Which of these 11 crystals that contain nickel reaches a Debye temperature of 642.53 K, within 9.00 K? We find out by running PBEsol in VASP on one candidate after another. Here is the volume per atom for each candidate, taken from earlier calculations.

\begin{tabular}{lrr}
\hline
candidate & structure & volume per atom (Å³) \\
\hline
InNiSb2 & P-4m2 & 27.374 \\
YNi2P2 & I4/mmm & 13.642 \\
TaNi & P4/nmm & 14.071 \\
Al3NiRu2 & P-3m1 & 12.671 \\
Ni6Cu2C & Fm-3m & 10.173 \\
Al2NiOs & P4/mmm & 12.671 \\
LiNi3H4 & Pm-3m & 6.114 \\
Ni4Si3Ge & R3 & 11.540 \\
NbAlNi2 & Heusler & 12.990 \\
InNi3N & Pm-3m & 11.151 \\
Al2CoNi & Cmmm & 11.507 \\
\hline
\end{tabular}

Earlier results for crystals that contain nickel show that those with a larger volume per atom mostly have a lower Debye temperature. We use this to guide the choice.

We begin with TaNi, which gives 342.23 K. Since the result is below the target, we pick Ni6Cu2C, with a smaller volume per atom of 10.173 Å³. Result: 446.02 K. Below the target, so we choose LiNi3H4, whose volume per atom of 6.114 Å³ is smaller, and obtain 638.73 K. That matches 642.53 K within the tolerance, so this crystal is our answer.